This search covers 12 crystals of space group P-4m2. It looks for a longitudinal speed of sound of 7.0 km/s, within 0.1 km/s. Each run is a MACE-MPA-0 calculation in MACE for a single candidate. The mean nearest-neighbour distance of each candidate is known from earlier calculations. The values are listed below.

| candidate | mean nearest-neighbour distance (Å) |
|---|---|
| In2PN | 2.31 |
| Mn2Co3Ni3 | 2.51 |
| Co4Ni3Cu | 2.49 |
| SiSnC2 | 2.00 |
| TiSi3C4 | 1.92 |
| Cs2Sr2Br3Cl3 | 3.15 |
| In4SbAsP2 | 2.65 |
| Ni3Ag3Sn2 | 2.71 |
| TlCuS2 | 2.40 |
| MgZnCd2O4 | 2.06 |
| ScInN2 | 2.13 |
| AlIn2BSb4 | 2.62 |

The choice of candidates relies on earlier results for crystals of space group P-4m2. There, the longitudinal speed of sound mostly falls as the mean nearest-neighbour distance rises. Those with a larger mean nearest-neighbour distance mostly have a lower longitudinal speed of sound.

Mn2Co3Ni3 is calculated first. It gives 6.1 km/s. The last result is too low. A crystal with a smaller mean nearest-neighbour distance is next. This is In2PN, with a mean nearest-neighbour distance of 2.31 Å. It gives 4.5 km/s. The step to In2PN went the wrong way. The mean nearest-neighbour distance is therefore not the only factor. Since the value is too low, SiSnC2 follows. Its mean nearest-neighbour distance of 2.00 Å is smaller. The calculation gives 7.0 km/s. This is the crystal looked for. The search concludes.